## Crystals that contain zinc: looking for a given elastic constant C44

Our goal is an elastic constant C44 of 38 GPa, within 2 GPa, among 17 crystals that contain zinc. We run SevenNet-0 in SevenNet 0.13.0 on one candidate at a time.

For each candidate, the formation energy is known from previous calculations:

```
candidate	structure	formation energy (eV/atom)
Ca3ZnS4	Pm-3m	-1.68
Zn5HgSe2S4	P3m1	-0.65
ZnPbTe2	R-3m	-0.32
Zn4SiSnO8	I-4	-1.72
ZnGeN2	R3m	-0.08
MnZnS2	R3m	-0.68
Zn3CdSeS3	R3m	-0.73
LiY3Zn2Pd2	R-3m	-0.42
ZnHgTeS	R3m	-0.31
ZnSnO3	R3c	-1.56
ZnBeS2	P3m1	-0.88
ZnS	wurtzite	-0.81
ScZn2Al3O8	R-3m	-2.70
MgZn5O6	R3	-1.67
MgZnAl4O8	F-43m	-2.84
Mg3ZnSe4	Pm-3m	-1.01
Zn2Al3InO8	R-3m	-2.33
```

The choice is guided by what earlier results show for crystals that contain zinc: where the formation energy is higher, the elastic constant C44 is mostly lower.

The first candidate is Zn5HgSe2S4, and its elastic constant C44 comes out as 20 GPa.

That is too low, so we move to a crystal with a lower formation energy: Mg3ZnSe4, at -1.01 eV/atom. It gives 36 GPa.

We found it: Mg3ZnSe4 comes out at 36 GPa, within tolerance, after two runs.